Finding the pressure that gives Au (fcc) the wanted longitudinal speed of sound

The target is a longitudinal speed of sound of 3.506 km/s for Au (fcc), within 0.010 km/s. I varied the pressure and calculated each setting with PBEsol in VASP. The runs are limited to 0, 1.5, 3, 4.5 and 6 GPa.

Starting at 0 GPa, I got 3.279 km/s. Since the first run already used a setting at the end of the range, there was nowhere to go but back. Its value had been too low. I moved to 3 GPa. That run gives 3.414 km/s. A straight line through the last two runs reaches the target at about 5.0 GPa. The nearest available setting is 4.5 GPa, which gives 3.477 km/s. The last step helped, but not enough. 6 GPa, further along, gives 3.538 km/s. The target of 3.506 km/s lies between the results for 4.5 GPa and 6 GPa. These two are neighbouring settings. Neither result is within the tolerance. The closer one is 4.5 GPa, with 3.477 km/s. A straight line between the two results would reach the target at about 5.2 GPa.